### Screening crystals that contain aluminium for a target minimum optical phonon frequency

Target: a minimum optical phonon frequency of 110.7 cm⁻¹, within 3.0 cm⁻¹, among 11 crystals that contain aluminium. Each candidate is calculated with PBEsol in VASP 6.6.1, one after the other.

Earlier calculations provide the bulk modulus for the candidates as follows.

\begin{tabular}{lr}
\hline
candidate & bulk modulus (GPa) \\
\hline
AlGaCu2O4 (R-3m) & 174.17 \\
Al3GaSb4 (P-43m) & 53.49 \\
Al3GaP4 (P-43m) & 86.48 \\
AlIn3P4 (P3m1) & 70.92 \\
AlGa3PN3 (P3m1) & 146.00 \\
AlGa2SbAs2 (Imm2) & 62.84 \\
Al4AsP3 (I-42m) & 83.13 \\
ScAl2Ga3N6 (P-4m2) & 182.97 \\
NbAlFe2 (Heusler) & 228.80 \\
Al2BSb2As (I-4m2) & 71.64 \\
Al2InBiP2 (Cm) & 63.39 \\
\hline
\end{tabular}

In crystals that contain aluminium, the minimum optical phonon frequency is mostly higher when the bulk modulus is higher, as earlier results show. The search uses this trend to pick candidates.

1. First calculated is NbAlFe2. Its minimum optical phonon frequency comes out as 235.5 cm⁻¹.
2. The result is too high, so the next candidate has a lower bulk modulus: Al3GaP4, with 86.48 GPa. It gives 112.6 cm⁻¹.

This crystal meets the target of 110.7 cm⁻¹, found after two runs.